**Tuning SrO (rock salt) to a set volume per atom through the share of Sr replaced by Mg**

Search for SrO (rock salt): at what share of Sr replaced by Mg is the volume per atom equal to 14.160 Å³, within 0.300 Å³? Each run is a PBE+D3(BJ) calculation in VASP. Runs are available only at 0, 25, 50 and 75 %.

At 75 %, the first run gives 11.902 Å³. The first run sat at an extreme setting and came out too low. That leaves settings on one side only. 50 % is next. It gives 13.963 Å³. This meets the target of 14.160 Å³. No further runs.